**A target band gap among crystals that contain phosphorus**

We seek a crystal with a band gap of 1.16 eV, within 0.05 eV, among 8 crystals that contain phosphorus. Each candidate is calculated in turn with WC, using Elk. Before these calculations, all structures had been relaxed with r2SCAN. The following table gives the known mean atomic mass of each candidate.

\begin{tabular}{lrr}
\hline
candidate & structure & mean atomic mass (u) \\
\hline
In2AsP & P-4m2 & 84 \\
In4Sb2AsP & Pm & 101 \\
TaWMo2P4 & Pmm2 & 85 \\
GaIn2As2P & I-4m2 & 80 \\
AlInAsP & P3m1 & 62 \\
Al2InSbP2 & Imm2 & 59 \\
AlInSbP & P3m1 & 74 \\
LiMgP & half-Heusler & 21 \\
\hline
\end{tabular}

Among crystals that contain phosphorus, a higher mean atomic mass mostly goes with a smaller value of the band gap, according to earlier results. The search uses this relation.

The search starts with TaWMo2P4, which gives 0.00 eV. The value falls short of the target, so the search moves to a lower mean atomic mass. The next candidate, Al2InSbP2, has 59 u. It yields 0.25 eV. The target lies above this value. The next crystal should have a lower mean atomic mass, and LiMgP, at 21 u, is chosen. Its result is 1.41 eV. The search ends without a match. The results so far and the rule that guided the search put the mean atomic mass of the wanted crystal between 21 u and 59 u. None of the untried candidates falls in that range. The closest result was that of LiMgP, at 1.41 eV.